Finding a target density among crystals that contain nitrogen

We look for a crystal with a density of 12.0 g/cm³ within 0.3 g/cm³ among 11 crystals that contain nitrogen. Each candidate gets its own PBEsol calculation in VASP 6.6.1. For each candidate, the mean atomic mass is already known:

```
candidate  structure  mean atomic mass (u)
SnH5CI3N2       Amm2                 45.37
Zn3AlGaN4         Cc                 38.76
HfTaN         P4/nmm                124.48
VWN2           P-6m2                 65.70
Zr5CrN6         Pmmm                 49.35
ScAlN2         P-4m2                 24.99
ZnSnN2          R-3m                 53.03
HfTi2N3         C2/m                 52.71
Ti2Nb3VN6       P3m1                 42.45
Hf3Ti4N7        C2/m                 58.93
ScAl2N3         Immm                 23.49
```

Earlier results for crystals that contain nitrogen show that those with a higher mean atomic mass mostly have a higher density. We use this to guide the choice.

A first calculation for HfTaN yields 14.6 g/cm³.

That is too high, so we take a crystal with a lower mean atomic mass: VWN2, with 65.70 u. It gives 11.8 g/cm³.

This meets the target 12.0 g/cm³, so this crystal is the one we look for. The search ends after two runs.